The task for GaSe (P-6m2) is to find the biaxial strain in the (11-20) plane that brings its strain normal to the plane to −0.5 %, within 0.1 %, using r2SCAN+D3(BJ) calculations in VASP 6.6.1. Of all possible settings, only -2, -1, +1 and +2 % can be used in a run.

Starting point −2 % yields 0.8 %.
Current result is too high, and a crystal that is stretched in a plane usually gets thinner across it. That points to +1 %, which comes out at −0.3 %.
Fitting a straight line to the last pair of runs points to about +1.5 %. At +2 %, the nearest setting on offer, the result is −0.6 %.
This meets the tolerance. Search finished.